# Screening of crystals of four elements for a target minimum direct gap

The question was which of 13 crystals of four elements would reach a minimum direct gap of 1.7 eV, to within 0.1 eV. To answer it, the minimum direct gap was calculated for one candidate after another with LDA, using Quantum ESPRESSO 7.5. The following table gives the mean nearest-neighbour distance of the candidates, which had been calculated earlier.

| candidate | structure | mean nearest-neighbour distance (Å) |
|---|---|---|
| SrZrTeO2 | P4/mmm | 2.43 |
| ZrTiPb2O6 | I4mm | 2.04 |
| Mo2TeSeS2 | P3m1 | 2.46 |
| WMoTe3Se | P3m1 | 2.64 |
| Pb4Te2SeS | R3m | 3.05 |
| MgZnHgTe3 | P3m1 | 2.69 |
| Sr3ZrTi2O9 | P-3m1 | 2.10 |
| HfTiPb2O6 | P4/m | 2.10 |
| Pb3TeSeS | P3m1 | 3.00 |
| Ba4Sn5PbO15 | P4/mmm | 2.20 |
| CsBa2PI2 | P-6m2 | 3.39 |
| Y2BrNF2 | P-6m2 | 2.35 |
| ZnAlGaO4 | R3m | 1.91 |

Earlier results for crystals of four elements showed that those with a larger mean nearest-neighbour distance mostly had a smaller minimum direct gap, and this was used to guide the choice of candidates.

The first calculation was for Pb3TeSeS, and the result was 0.2 eV. The value was too low. The next candidate therefore had a smaller mean nearest-neighbour distance: Ba4Sn5PbO15, with 2.20 Å, which gave 1.7 eV. This crystal was therefore the one sought, found after two runs.